## Thickness of a film with (11-20) faces and the work function of ZrTi2 (P-6m2)

We seek the thickness of a film with (11-20) faces at which ZrTi2 (P-6m2) has a work function of 4.299 eV, within 0.010 eV. The answer comes from r2SCAN calculations in GPAW 26.7.0. The calculations can be done at 4.7, 7, 9.4 and 11.7 Å only.

We start at 7 Å. The result is 4.245 eV. This lies below the target. To learn which way to go, a second run follows at 4.7 Å. It yields 3.447 eV. The last step went the wrong way. So the next run is at 9.4 Å, on the other side. It gives 4.271 eV. The last step went the right way but not far enough. So the next run is at 11.7 Å, further on. It gives 4.306 eV. The value falls within the tolerance. The search took four runs in all.